Which biaxial strain in the (010) plane gives In4AsN3 (Amm2) the required in-plane stress

The task is to find the biaxial strain in the (010) plane at which the in-plane stress of In4AsN3 (Amm2) reaches 0.85 GPa, within 0.20 GPa. GFN1-xTB calculations in tblite provide the answer. The setup permits calculations at -2, -1, +1 and +2 % and at no other settings.

The first run, at −1 %, gives −0.89 GPa.

The current result is too low, and more stretching needs more tensile stress. The search therefore tries +1 % next and obtains 0.91 GPa.

This is close enough to 0.85 GPa to meet the tolerance, so no further runs follow.